The question is at which biaxial strain in the (0001) plane the in-plane stress of LiAuF6 (R-3) reaches 0.24 GPa, to within 0.06 GPa. We answer it by calculation with r2SCAN in the unnamed code. We should keep in mind that runs can only be made at the following settings: -1.6, -0.8, +0.8 and +1.6 %.

At −0.8 %, the starting point, the result is −0.30 GPa.

The value so far is too low. Since more stretching needs more tensile stress, the next setting should lie on the side this indicates, and so we take +1.6 %, which gives 0.48 GPa.

If we draw a straight line through the last two points, it meets the target near +0.86 %. We take +0.8 %, the closest setting we have, and obtain 0.24 GPa.

The result is close enough to the target of 0.24 GPa, and no further runs are needed.